Target: a band gap of 3.929 eV for Mg2ZnO3 (P-3m1), within 0.010 eV. Parameter: biaxial strain in the (0001) plane. Method: r2SCAN in VASP. Runs are limited to -2.4, -1.6, -0.8 and 0 %.

Run 1 at 0 % gives 3.895 eV. Because the first run was made at an end setting and gave a value below the target, the search can continue on one side only. The next run uses -1.6 % and gives 4.015 eV. A straight line through the last two runs reaches the target at about -0.45 %. The nearest available setting is -0.8 %, which gives 3.957 eV. The search ends without a match. Between the adjacent settings -0.8 % and 0 % the result crosses the target of 3.929 eV, yet both results lie outside the tolerance. Best result: 3.957 eV, at -0.8 %. Estimated setting for 3.929 eV by linear interpolation: about -0.44 %.